To find the share of In replaced by Al at which the volume per atom of SrLiIn3P4 (P-43m) is 25.831 Å³, within 0.200 Å³, I ran a series of calculations with PBEsol in VASP. I should add that I can only run the calculations at 0, 33.3, 66.7 and 100 % and at nothing in between.

My starting point was 100 %, and the result there was 22.212 Å³.

Since the starting run sat at the extreme end of the range and its result was already too low, the search could only move the other way. I tried 33.3 % next and got 24.450 Å³.

The change was in the right direction, only too small, so I moved further to 0 %. That gave 25.832 Å³.

Since this lies within the tolerance, the search was complete after three runs.